**Screening crystals of space group P6/mmm that contain carbon for formation energy**

Which of 10 crystals of space group P6/mmm that contain carbon has a formation energy of 0.71 eV/atom, within 0.01 eV/atom? Candidates are calculated one after another with PBEsol in the unnamed plane-wave code. Known values of mean atomic mass for all candidates are listed below.

| candidate | mean atomic mass (u) |
|---|---|
| NiC6 | 19 |
| LaZn3C2 | 60 |
| ZnC6 | 20 |
| ScZn3C2 | 44 |
| YZn3C2 | 52 |
| PdC6 | 25 |
| HfC2 | 68 |
| TiC2 | 24 |
| AgC6 | 26 |
| CuC6 | 19 |

The choice is guided by earlier results for crystals of space group P6/mmm that contain carbon: those with a higher mean atomic mass mostly have a higher formation energy.

For ZnC6, the first candidate, the calculation gives 0.19 eV/atom. The value is below the target. A candidate with a higher mean atomic mass, LaZn3C2 at 60 u, gives 0.62 eV/atom. From a linear estimate the target lies near a mean atomic mass of 68 u. Among the candidates left, HfC2 at 68 u is closest. It returns 0.71 eV/atom. The search ends here, since this crystal meets the target of 0.71 eV/atom.